The task: find the biaxial strain in the (10-10) plane that gives InGaZnO4 (R3m) an in-plane stress of 2.4 GPa, within 0.2 GPa. We use r2SCAN in VASP. Only the settings -1, -0.5, +0.5 and +1 % are available for a run, and the search stays within them.

The search begins at -0.5 %, which gives -1.2 GPa. At this point the value is too low. The next run uses +0.5 %, because more stretching needs more tensile stress, and it gives 1.2 GPa. The last two runs, joined by a straight line, point to about +1.00 %. At +1 %, the nearest available setting, we find 2.4 GPa. The result falls within the tolerance, which completes the search.